This memo tracks a search on Au4Pb2SbP3 (Cm). The strain along [100] under uniaxial stress is varied until the density is 10.045 g/cm³ within 0.006 g/cm³. All runs use PET-MAD-S 1.6 in UPET. The run grid is fixed at -2, -1, 0, +1 and +2 %. Points between these settings cannot be run.

Start at +2 %. Result: 9.949 g/cm³.

It is known that stretching a crystal usually lowers its density. The value is too low, so 0 % is the next setting. It gives 10.012 g/cm³.

A linear estimate puts the target near -1.0 %. The run at -1 %, the nearest available, gives 10.043 g/cm³.

This falls within the tolerance, and the search is done.

Run log, in chronological order:

| strain (%) | density (g/cm³) |
|---|---|
| 2 | 9.949 |
| 0 | 10.012 |
| -1 | 10.043 |